### Tuning the work function of Cu3AgPt (R3m) by thickness of a film with (11-20) faces

At what thickness of a film with (11-20) faces is the work function of Cu3AgPt (R3m) equal to 4.464 eV, within 0.005 eV? We answer with PBE runs in the unnamed code. The available settings are limited to 4.1, 5.5, 6.8 and 8.2 Å.

Run 1, at 4.1 Å, gives 4.622 eV.

An end setting was used first and its value is too high. Only one side is left to search, and 5.5 Å comes next, with 4.480 eV.

Still short of the target in the right direction, we move further to 8.2 Å. It yields 4.466 eV.

This lies within the tolerance, so the search ends after three runs.